Calculations with PET-OMat-S in UPET are made one candidate at a time, to find which of 13 crystals that contain germanium has a mean nearest-neighbour distance of 2.8304 Å, within 0.0100 Å. For every candidate, the mean atomic mass is known in advance, as follows.

| candidate | mean atomic mass (u) |
|---|---|
| Si3Ge5 (R3m) | 55.9 |
| FeCo3Ni3Ge (P4mm) | 60.2 |
| HfFe6Ge6 (P6/mmm) | 73.0 |
| SiGe (R3) | 50.4 |
| Ti2SiGe (C2/m) | 49.1 |
| Ge2Sn (Imm2) | 88.0 |
| SrHfRu2Ge2 (Pmn2_1) | 102.3 |
| AlNi2Ge (Heusler) | 54.2 |
| GeO2 (I4_1/amd) | 34.9 |
| PtGeTeS (R3m) | 106.8 |
| MnAl2ReGe2 (P-4m2) | 73.4 |
| GeSn3Pb4 (P2) | 157.2 |
| Ge2Sn3 (R-3m) | 100.3 |

A useful pattern holds for crystals that contain germanium in earlier results: a higher mean atomic mass mostly comes with a larger mean nearest-neighbour distance.

The search starts with PtGeTeS, which gives 2.6596 Å. Below the target, then. Next in line is GeSn3Pb4, chosen for its higher mean atomic mass of 157.2 u, and it gives 2.8359 Å. This crystal fits, and the search ends here.